# Screening films that contain iron for a set net spin moment per atom

Using AM05 in SIESTA 5.4.2, we calculate the net spin moment per atom of 10 films that contain iron, one at a time, until we find one at 1.57 μB within 0.05 μB. The structures used here come from an earlier relaxation with PBEsol. Here are the values of density of states near the Fermi level for the candidates, known from earlier calculations.

```
candidate           crystal structure                    film  DOS within 0.2 eV of the Fermi level (states/eV per atom)
FeNi(110)                      P4/mmm                   7.0 Å                                                        1.1
MnFeTe2(10-10)                  P-3m1                   3.5 Å                                                        1.2
FeP(100)                         Pnma                  10.2 Å                                                        0.8
VAlFeCo(110)                    F-43m                   8.0 Å                                                        0.8
KFe2As2(101)                   I4/mmm                   7.1 Å                                                        0.8
MnFeCo2Ni2Pt2(110)                  –  8 Å, Fe at the surface                                                        1.1
Fe3CoNiPd(010)                   Amm2                   3.6 Å                                                        1.1
Fe2Co3Ni3(111)                      –  8 Å, Co at the surface                                                        1.0
Fe2O3(0001)                      R-3c                   6.6 Å                                                        0.8
FeNiAs2(11-20)                      –  7 Å, Fe at the surface                                                        0.8
```

Earlier results show that, for films that contain iron, the net spin moment per atom is mostly larger where the density of states near the Fermi level is higher. This is the rule we use to pick candidates.

First up is Fe2O3(0001). Its net spin moment per atom is 0.93 μB. We are too low, which points to a crystal with a higher density of states near the Fermi level. With 1.0 states/eV per atom, Fe2Co3Ni3(111) fits, and it gives 1.54 μB. So this crystal is the one we were searching for, and we can stop here.